A search was made for the biaxial strain in the (001) plane that brought the volume per atom of Mg3CdO4 (Pm-3m) to 10.49 Å³, within 0.03 Å³, using calculations with PBEsol in VASP 6.6.1. The calculations were restricted to -2, -1, 0, +1 and +2 %, and no other settings were available.

A first calculation was carried out at 0 % and gave 10.62 Å³. The current value was too high, and because stretching a crystal usually gives it more volume, the search turned to the side this implied. At -2 % the result was 10.37 Å³. A linear estimate from the last two runs placed the target near -1.0 %. The run was made at the closest available setting, -1 %, and gave 10.49 Å³. This value satisfied the tolerance set for the target, and the search finished after three runs in total.